Among 12 crystals of space group Fm-3m, the one with an effective hole mass of 1.99 mₑ, within 0.07 mₑ, was sought by calculating one candidate after another with r2SCAN in VASP 6.6.1.

Earlier calculations give the band gap of every candidate, and these values are collected in the following table.

```
candidate,band gap (eV)
CsTlF3,2.486
Tl3BiCl6,1.847
Ba2GaOsO6,0.760
Rb2CuSbCl6,0.848
Cs2NaSbCl6,3.395
HfTiSn2O6,2.164
TiSnF6,2.735
ZrSn2PbO6,2.153
Ba2BiSbO6,2.168
KLi2InF6,5.184
Sr2RuBiO6,0.365
In2SnF6,3.510
```

Since earlier results for crystals of space group Fm-3m mostly pair a larger band gap with a larger effective hole mass, candidates were chosen with this in mind.

ZrSn2PbO6 is taken first, and its effective hole mass comes to 0.51 mₑ. As the result falls short of the target, KLi2InF6, with a larger band gap of 5.184 eV, is calculated next and gives 1.97 mₑ. That matches 1.99 mₑ within the tolerance, so this crystal is the one being looked for.